Among 10 crystals that contain sulfur, we look for one with a longitudinal speed of sound of 4.212 km/s, within 0.090 km/s, calculating each candidate separately with MACE-MPA-0 in MACE 0.3.16.

The candidates and their known values of the mean atomic mass are given below.

```
candidate,structure,mean atomic mass (u)
ScInFeS4,Imma,49.1
Zn3Cd3SeS5,P3m1,64.4
AlInSO2,P1,41.2
K2BaS2,P-3m1,55.9
Zn5HgSe3S3,P3m1,71.7
Zn2SO,P4/mmm,44.7
Ge3TeSeS,Cm,76.1
Hg4Te2SeS,Pmm2,146.1
Mg2BeSeS2,P3m1,33.5
ZnCr4FeS8,F-43m,41.8
```

Earlier results indicate that, for crystals that contain sulfur, the longitudinal speed of sound is mostly lower where the mean atomic mass is higher. The choice of candidates follows this pattern.

We start with ScInFeS4, which gives 5.381 km/s. The result lies above the target. The next candidate therefore has a higher mean atomic mass: Ge3TeSeS, at 76.1 u, which gives 3.218 km/s. A linear estimate based on the last two results points to a mean atomic mass of about 63.7 u, and Zn3Cd3SeS5, the nearest remaining candidate at 64.4 u, yields 4.216 km/s. With this result, the search has found its crystal after three runs.